Identifying a crystal of suitable band gap among crystals that contain bismuth

This section searches 14 crystals that contain bismuth for a band gap of 1.560 eV, with a tolerance of 0.060 eV. Each candidate is calculated in turn with r2SCAN+rVV10 using VASP 6.6.1. The geometries had been optimized with rev-vdW-DF2 prior to the calculations reported here.

The mean atomic mass of each candidate is already known and is listed below.

```
candidate   structure  mean atomic mass (u)
GaInBiN          P3m1                 101.9
GeBi3SbSe7       P3m1                 114.5
AgBiNCl           R3m                  91.6
TaPb2BiO6        Pmm2                  90.0
GaGe2BiTe5        R3m                 118.0
ScBiO3           P4mm                  60.4
Ga2BiBr         P-6m2                 107.1
Bi2TeSe2         R-3m                 140.7
AgBiCl2O         Cmcm                  80.7
Ge2Bi2Te5         R3m                 133.5
WBiBr           P-6m2                 157.6
GeBiSbTe4        C2/m                 130.5
Ge2BiSbTe5        R3m                 123.8
MnBiTe3          C2/m                 129.3
```

Among crystals that contain bismuth, a higher mean atomic mass mostly goes with a smaller value of band gap, according to earlier results. The search makes use of this. The first candidate is AgBiCl2O, with a band gap of 1.480 eV. Too low a value calls for a lower mean atomic mass, so ScBiO3 (60.4 u) follows. It gives 1.597 eV. This is the crystal that was looked for, and the search ends.